**Searching among crystals that contain palladium for a prescribed density of states near the Fermi level**

Calculations with VASP 6.6.1, using SCAN, are performed candidate by candidate in order to find which of 10 crystals that contain palladium has a density of states near the Fermi level of 0.25 states/eV per atom, within 0.02 states/eV per atom.

The table below lists the mean nearest-neighbour distance of each candidate, taken from calculations carried out previously.

```
candidate     structure  mean nearest-neighbour distance (Å)
SrPd2Ge2         I4/mmm                                2.674
CaPd2       cubic Laves                                2.855
Zr2PdSb3          P-4m2                                2.901
PdPt2RuGe4           Pm                                2.460
FePd3        Cu3Au type                                2.717
Pd2Pt2SiGe         Pmmm                                2.452
Co2Pd         CdI2 type                                2.470
Ni3PdSi3Ge           Pm                                2.293
Li2MgMnPd4         R-3m                                2.608
Pd3Si2            P-3m1                                2.469
```

Which candidate to try is decided with reference to crystals that contain palladium, for which earlier work shows that a larger mean nearest-neighbour distance is mostly accompanied by a higher density of states near the Fermi level. The calculation for FePd3, the first candidate, yields 0.59 states/eV per atom. To lower the result, a candidate with a smaller mean nearest-neighbour distance is needed, and Pd2Pt2SiGe (2.452 Å) is calculated next, giving 0.28 states/eV per atom. The next candidate, Ni3PdSi3Ge, has a smaller mean nearest-neighbour distance, namely 2.293 Å, since the last result was too high. Its value is 0.25 states/eV per atom. The target of 0.25 states/eV per atom is matched to within the tolerance, and the search among the crystals stops here.